# Search for a target volume per atom among crystals of space group P-3m1

Calculations with PBEsol in VASP 6.6.1 are used to identify, among 10 crystals of space group P-3m1, a crystal with a volume per atom of 10.3 Å³, within 0.7 Å³. Candidates are taken one at a time. The following table gives the known mean atomic mass of every candidate.

\begin{tabular}{lr}
\hline
candidate & mean atomic mass (u) \\
\hline
NiO2 & 30 \\
Al3Cu2 & 42 \\
TiTaTe4 & 123 \\
Bi2Te3 & 160 \\
Mg2H2O3 & 14 \\
LiTaSe2 & 86 \\
C & 12 \\
Sb & 122 \\
Co2Si & 49 \\
Li2RuN2 & 29 \\
\hline
\end{tabular}

For crystals of space group P-3m1, a higher mean atomic mass has in earlier results usually been accompanied by a larger volume per atom. The next candidate was selected accordingly.

1. Starting with Mg2H2O3, the calculated value is 8.4 Å³.
2. To raise the result, a candidate with a higher mean atomic mass is selected: Li2RuN2 (29 u), giving 8.7 Å³.
3. A straight line through the last two results puts the target at a mean atomic mass of about 109 u. Of the remaining candidates, Sb comes nearest, with 122 u, and gives 26.2 Å³.
4. A linear estimate from the last two results places the target near a mean atomic mass of 38 u. The closest remaining candidate is Al3Cu2 (42 u), which gives 14.6 Å³.
5. Since the result is too high, NiO2 is chosen next for its lower mean atomic mass of 30 u. Its calculated value is 10.2 Å³.

Its value lies within the tolerance, and it is thus the crystal sought.